Volume per atom of MgZn4O5 (I-4) as a function of biaxial strain in the (001) plane

The task is to find the biaxial strain in the (001) plane at which MgZn4O5 (I-4) has a volume per atom of 11.887 Å³, within 0.010 Å³. The runs use PBEsol in VASP. The set of possible settings is fixed. It consists of -2, -1, 0, +1 and +2 %.

Start at 0 %. Result: 11.843 Å³.
Because stretching a crystal usually gives it more volume and the current value is too low, the next setting to try is +2 %. This yields 11.930 Å³.
From the last two runs, a straight line puts the target at about +1.0 %. At +1 % the value is 11.892 Å³.
The tolerance is met. The search stops here.